We searched 15 crystals that contain hafnium for a crystal whose shear modulus equals 92.76 GPa to within 6.00 GPa, calculating one candidate at a time with HSE06 in the unnamed code.

Earlier calculations had given the formation energy of every candidate. These values are collected in the following table.

| candidate | formation energy (eV/atom) |
|---|---|
| HfTi3CN3 (Pm-3m) | -1.63 |
| HfTa3C4 (Pmmm) | -0.84 |
| HfTa2SiC4 (P3m1) | -0.06 |
| HfVSn2O8 (Immm) | -2.35 |
| HfTa3CN3 (Pm-3m) | -1.08 |
| MgHfN2 (P3m1) | -1.43 |
| Hf3C2N (I4/mmm) | -1.36 |
| HfZn3AlGa2 (C2/m) | -0.20 |
| Hf3VCo4 (Im-3m) | -0.49 |
| ScHfSn (P4/nmm) | -0.57 |
| HfZn3Al3 (R-3m) | -0.17 |
| HfMnIrGe (F-43m) | -0.28 |
| HfZn2SiO6 (R3) | -2.44 |
| HfV3Co4 (Im-3m) | -0.32 |
| HfMoSi (P-62m) | -0.67 |

Earlier results for crystals that contain hafnium had shown a tendency for those with a higher formation energy to have a lower shear modulus, and the search made use of this.

The initial candidate, HfTa3CN3, gave a shear modulus of 169.03 GPa. The next candidate, HfZn3Al3, was chosen for its higher formation energy of -0.17 eV/atom, because the previous value was too high. It gave 54.72 GPa. From the last two results, a straight line indicated a formation energy of about -0.47 eV/atom. Of the crystals not yet calculated, Hf3VCo4 (-0.49 eV/atom) was closest and gave 89.32 GPa. This value agreed with the target of 92.76 GPa within the tolerance, and the crystal was taken as the one sought.